# GaBP2 (P3m1): volume per atom controlled by biaxial strain in the (0001) plane

Question: at which biaxial strain in the (0001) plane does the volume per atom of GaBP2 (P3m1) reach 16.36 Å³, within 0.07 Å³? Calculations with PBEsol in SIESTA 5.4.2 answer it. Runs are possible only at the following settings: 0, +1.2, +2.4 and +3.6 %.

First run: 0 %, giving 15.84 Å³. +1.2 % is chosen next, because the value is too low and stretching a crystal usually gives it more volume. It gives 16.17 Å³. A linear estimate from the last two runs gives about +1.9 %. The next run uses the nearest setting, +2.4 %, and gives 16.51 Å³. Result: no setting qualifies. The neighbours +1.2 % and +2.4 % bracket 16.36 Å³ without reaching the tolerance. +2.4 % is nearer, with 16.51 Å³. On a straight line between them, 16.36 Å³ is reached at about +1.9 %.